Solving for pressure: the lattice parameter c of BaZrSeO2 (P4/mmm)

The task: find the pressure at which BaZrSeO2 (P4/mmm) has a lattice parameter c of 5.214 Å, to within 0.010 Å. We compute with PBEsol in the unnamed plane-wave code. Only 0, 2.5, 5 and 10 GPa are available as settings for the runs.

We start at 0 GPa and obtain 5.302 Å. The current result is too high. We use the fact that pressure usually shortens the lattice parameters and choose 2.5 GPa as the next setting. This run gives 5.240 Å.

That moves toward the target but falls short, so the next run is at 5 GPa, which yields 5.186 Å. No available setting meets the tolerance. The neighbours 2.5 GPa and 5 GPa bracket the target 5.214 Å, and 2.5 GPa comes closest with 5.240 Å. Linear interpolation between them puts the target at about 3.7 GPa.